# Identification of a crystal of prescribed shear modulus among crystals that contain gallium

Which of 11 crystals that contain gallium has a shear modulus of 63.84 GPa, within 3.00 GPa? The shear modulus is calculated with PET-MAD-S 1.6 in UPET, one candidate at a time.

In the following table, the volume per atom known from earlier calculations is shown for each candidate.

```
candidate    structure  volume per atom (Å³)
GaBP2             Ima2                15.708
Zn2GaIn3Te8         C2                33.202
Sc5GaN6             Cm                12.969
YScAl3GaN6          C2                10.014
Ga3Ir4Si         Im-3m                13.638
Ga3In2Sb5         Imm2                31.255
AlGa2Sb2P         P3m1                26.151
Ga4AsP3          P-43m                20.847
GaInAu2S6           P1                22.905
AlGaRh2           R-3m                13.341
GaPO4              I-4                14.814
```

For crystals that contain gallium, a lower shear modulus has mostly been found together with a larger volume per atom in earlier results, and candidates are chosen on this basis.

For Ga3Ir4Si, the first candidate, a shear modulus of 23.20 GPa is calculated. The value falls short of the target. Next, YScAl3GaN6 is chosen for its smaller volume per atom (10.014 Å³), and 151.30 GPa is obtained. A straight line through the last two results puts the target at a volume per atom of about 12.488 Å³. Of the remaining candidates, Sc5GaN6 comes nearest (12.969 Å³) and gives 65.30 GPa. The search is ended here, since this crystal is the one sought. It was found after three runs.